We search 11 films that contain carbon for a surface energy of 0.764 J/m², within 0.100 J/m², calculating one candidate at a time with r2SCAN+D3(BJ) in the unnamed code.

Earlier calculations already give the mean nearest-neighbour distance of each candidate, so we list them here.

```
candidate        crystal structure    film  mean nearest-neighbour distance (Å)
TaNbC2(110)                 P4/mmm   6.7 Å                                2.156
Ag2CO3(001)                 P2_1/m   9.8 Å                                1.575
Mg3RuC4(100)                  Immm   5.1 Å                                1.778
CO2(001)                  P4_12_12   8.5 Å                                1.324
SiC(100)                      C2/m  10.0 Å                                1.719
CdCN2(11-20)                  R-3m  12.3 Å                                1.492
HfTaNbC3(010)                 Imm2   6.7 Å                                2.185
RbSrCO3F(11-20)              P-6m2  13.2 Å                                1.837
TaC(110)                 rock salt   7.8 Å                                2.140
TiV2C2(11-20)                 R-3m   8.8 Å                                1.972
ZnCN2(110)                   I-42d   9.3 Å                                1.392
```

Earlier results for films that contain carbon show that those with a larger mean nearest-neighbour distance mostly have a higher surface energy. We use that to pick which candidate to try. First up is TaC(110). It comes out at 3.971 J/m². That lands too high. We choose ZnCN2(110), which has a smaller mean nearest-neighbour distance of 1.392 Å, and get 0.514 J/m². A straight line through the last two results puts the target at a mean nearest-neighbour distance of about 1.446 Å. Of the crystals left, CdCN2(11-20) comes nearest, at 1.492 Å, and gives 0.713 J/m². That is the one we want, so we stop the search after three runs.